For WSnO5 (C2), the strain along [010] under uniaxial stress yielding a volume per atom of 12.03 Å³ to within 0.01 Å³ is sought. r2SCAN calculations with VASP are used for this purpose. No settings other than 0, +1, +2 and +3 % were available for the calculations.

The search is started at 0 %, where 11.93 Å³ is obtained.

+2 % was tried next, because the value so far was too low and stretching a crystal usually gives it more volume. It gave 12.03 Å³. With this value, the target of 12.03 Å³ is reached within the tolerance after two runs, and the search was stopped.